Search over strain along [001] under uniaxial stress for a target volume per atom in WSiGe (Cm)

Calculations with PET-OMat-S in UPET determine at which strain along [001] under uniaxial stress the volume per atom of WSiGe (Cm) comes to 14.53 Å³ within 0.01 Å³. The available settings are limited to -1.6, -0.8, 0, +0.8 and +1.6 %.

Our starting point is +0.8 %, with a result of 14.60 Å³. The current value is too high. Since stretching a crystal usually gives it more volume, the next run uses −0.8 % and gives 14.47 Å³. From a straight line through the two most recent runs, the target lies at roughly −0.06 %. At 0 %, the closest available setting, we find 14.53 Å³. The search ends at 0 %, which gives 14.53 Å³ and thus meets the target.